### Screening crystals that contain manganese for a target net spin moment per atom

Using PBE in SIESTA 5.4.2, I went through 12 crystals that contain manganese one at a time to find one with a net spin moment per atom of 1.55 μB, allowing 0.07 μB.

The density of states near the Fermi level of each candidate was already known from earlier calculations:

```
candidate           DOS within 0.2 eV of the Fermi level (states/eV per atom)
MnCoPdPt (Pmm2)                                                          0.80
MnFe2Co2 (C2/m)                                                          0.73
MnCoNi3Pt3 (P-4m2)                                                       1.02
Mn3Al3Rh2 (P-6m2)                                                        0.66
Mn2AlB2 (Cmmm)                                                           0.51
Mn3Al3Ir2 (P-6m2)                                                        0.64
RbMnCuN2 (P-4m2)                                                         0.38
MnFeNiPd (Pmmm)                                                          0.98
Ba2MnCrO6 (P4/mmm)                                                       0.46
CaMn2Pb2 (I4/mmm)                                                        0.74
Mn3FeSi4 (R3)                                                            0.74
MnGeS3 (R3c)                                                             0.58
```

I relied on a trend seen in earlier results for crystals that contain manganese: a higher density of states near the Fermi level mostly came with a larger net spin moment per atom.

The first candidate was Ba2MnCrO6, and its net spin moment per atom came out as 0.50 μB.

The result was below the target, so the next candidate needed a higher density of states near the Fermi level. I chose CaMn2Pb2 (0.74 states/eV per atom), which gave 1.51 μB.

With this crystal inside the tolerance, the search was complete after two runs.